This search finds the biaxial strain in the (100) plane for which Ti2VCN2 (C2/m) reaches a density of 5.753 g/cm³, with a tolerance of 0.006 g/cm³. Runs use LDA in SIESTA 5.4.2. The available settings are limited to -1.5, -1, -0.5 and 0 %. No other values can be run.

At 0 %, the result is 5.710 g/cm³. The current value is too low, and stretching a crystal usually lowers its density. The search therefore moves to -1 %. The result there is 5.787 g/cm³. From a straight line through the last two points, the target lies near -0.56 %. At -0.5 %, the nearest setting, the result is 5.749 g/cm³. The result lies within the tolerance, and no further runs are needed.